### Finding the share of Ge replaced by Sn that gives Mg2Ge (antifluorite) its wanted entropy at 298 K

Which share of Ge replaced by Sn gives Mg2Ge (antifluorite) an entropy at 298 K of 33.19 J/(K·mol of atoms), within 0.30 J/(K·mol of atoms), is the question here, and calculations with PET-OMAD-S in UPET 0.3.1 settle it. We restrict the runs to 0, 25, 50, 75 and 100 %, and no intermediate settings are computed.

At 75 %, the first calculation yields 34.48 J/(K·mol of atoms).

This is too high, and a single run does not show which way to go, so a second run follows at 50 %. It gives 33.08 J/(K·mol of atoms). This is within the tolerance of the target value, so the search ends.